The task is to find, among 11 crystals that contain sulfur, a crystal with a maximum zone-centre phonon frequency without LO shift of 418 cm⁻¹ within 10 cm⁻¹. We calculate one candidate after another with PBEsol, using VASP 6.6.1.

Each candidate's volume per atom is known from earlier calculations. The values are as follows.

```
candidate,structure,volume per atom (Å³)
SiS2,P6_222,26.04
SnPbSeS,P3m1,26.83
In2SeS2,Imm2,26.59
LiZnInS2,I-4m2,19.57
ZnAlGaS4,I-4,20.37
Zn3Se2S,I-4m2,21.31
LiInS2,Pmmm,24.12
KHgS,C2/m,27.52
Ba2SrSO6,Fm-3m,13.46
Pb4Te2SeS,C2/m,30.05
Mg3Zn5SeS7,P3m1,20.82
```

The choice follows a trend from earlier results. In crystals that contain sulfur, the maximum zone-centre phonon frequency without LO shift is mostly lower when the volume per atom is larger. The search opens with KHgS, which gives 218 cm⁻¹. Since the last value is too low, the next candidate is Mg3Zn5SeS7, with a smaller volume per atom of 20.82 Å³. We obtain 415 cm⁻¹. This matches 418 cm⁻¹ within the tolerance, so the search ends here after two runs.